Calculations with PBEsol in VASP are used to find at which biaxial strain in the (001) plane the strain normal to the plane of Ti2NbMo3 (Cmmm) comes to -1.3 %, within 0.3 %. The choice of setting is limited to -2.4, -1.2, +1.2 and +2.4 %.

We start at +2.4 %. The result is -2.6 %. So far the value is too low. We know that a crystal that is stretched in a plane usually gets thinner across it. The search therefore moves to +1.2 % and obtains -1.4 %. The result meets the target of -1.3 % within the tolerance. The search ends after two runs.